To find which of 12 crystals that contain selenium has an effective electron mass within 0.02 mₑ of 0.59 mₑ, I calculated the candidates in turn with rev-vdW-DF2, using VASP. From earlier calculations, the minimum direct gap of each candidate is already known:

| candidate | structure | minimum direct gap (eV) |
|---|---|---|
| Sn2Pb2Se3S | Pm | 0.83 |
| In2TeSe | C2/m | 0.55 |
| MoSeS | P6_3mc | 1.55 |
| WMo3Te2Se6 | P3m1 | 1.04 |
| ZrSn3Se5S3 | P3m1 | 0.83 |
| Sn2SeS | Pmc2_1 | 0.83 |
| Ga2SeS | Imm2 | 1.06 |
| Ga5In3Se6S2 | P3m1 | 0.56 |
| Ge7SnSe8 | Cm | 0.83 |
| PtSnP2Se6 | C2 | 0.74 |
| MgPbSe2 | Cm | 0.98 |
| Mo2TeSeS2 | P3m1 | 1.20 |

For crystals that contain selenium, previous results suggest that a larger minimum direct gap tends to mean a larger effective electron mass, and I picked candidates accordingly.

I started with PtSnP2Se6, whose effective electron mass came out at 0.55 mₑ.

As the last result was too low, the search moved to a larger minimum direct gap and took ZrSn3Se5S3 (0.83 eV), giving 0.43 mₑ.

ZrSn3Se5S3 went the wrong way, contrary to what I expected from its minimum direct gap. So minimum direct gap is only part of the picture, and I continued. As the last result was too low, the search moved to a larger minimum direct gap and took Ga2SeS (1.06 eV), giving 0.15 mₑ.

The result for Ga2SeS moved away from the target, against the rule of thumb, so the minimum direct gap clearly isn't all that counts. I carried on with the search. As the last result was too low, the search moved to a larger minimum direct gap and took MoSeS (1.55 eV), giving 0.58 mₑ.

So this one fits, and I did not need to look further.